We now seek, among 11 crystals that contain arsenic, a crystal with a mean nearest-neighbour distance of 2.5311 Å, allowing 0.0400 Å. The mean nearest-neighbour distance is obtained with PBE+D3(BJ) in VASP for one candidate after another. The table below gives the mean atomic mass of each candidate, which is known beforehand.

```
candidate	structure	mean atomic mass (u)
Al2B4AsN5	Amm2	20.2
TaSbAs2Cl2	P3m1	87.2
Ca4AsI5	I4/mmm	87.0
Ti2As3P2Cl3	Cm	48.9
Ga4As3P	Cm	66.8
GeSnAs2	P3m1	85.3
Al3Ga3As2N4	Amm2	41.3
NbAlAs2Cl2	P2/m	56.8
NbSbAs2F2	P-6m2	67.1
AlAs	rock salt	51.0
Bi4Sb3AsTe6Se6	Pm	125.8
```

Within crystals that contain arsenic, earlier results show a higher mean atomic mass mostly paired with a larger mean nearest-neighbour distance, and this is what guides the choice here.

We begin with Ca4AsI5 and obtain 2.9968 Å.

This is too high, so the next candidate should have a lower mean atomic mass: NbAlAs2Cl2, with a mean atomic mass of 56.8 u. It gives 2.5305 Å.

Since the result is within the tolerance, the search has found its crystal.